The aim is to find the biaxial strain in the (100) plane at which Zn5CdO6 (Cm) has a minimum direct gap of 0.378 eV, within 0.007 eV. Method: PBE in VASP. The search is limited to 0, +0.8, +1.6 and +2.4 %, as runs at other settings are not possible.

The search starts at 0 %, with a result of 0.444 eV. Starting at the extreme setting left a value that is too high. Every remaining setting lies on one side. The next run uses +1.6 % and gives 0.397 eV. The last two results, joined by a straight line, hit the target at about +2.25 %. A run at +2.4 %, the nearest setting, gives 0.363 eV. Neither neighbour is within the tolerance: +1.6 % and +2.4 % bracket 0.378 eV but both miss. Closest: +2.4 %, at 0.363 eV. A straight line between the two gives roughly +2.05 %.